The biaxial strain in the (001) plane at which the transverse speed of sound of Mg3ZnO4 (I4/mmm) reaches 4.877 km/s, within 0.010 km/s, was sought by calculations at the PBEsol level with Quantum ESPRESSO. For this search, computations are limited to the settings 0, +1.2, +2.4 and +3.6 %.

A first calculation was made at 0 %, yielding 4.960 km/s. A value above the target was obtained in the first run, which used a setting at one end of the range. The search is therefore continued on the one remaining side, with +2.4 %. The result is 4.781 km/s. The last two results, joined by a straight line, place the target at about +1.1 %. At +1.2 %, the nearest setting available, 4.876 km/s was obtained. The target of 4.877 km/s is thus met within the tolerance, and the search is ended after three runs.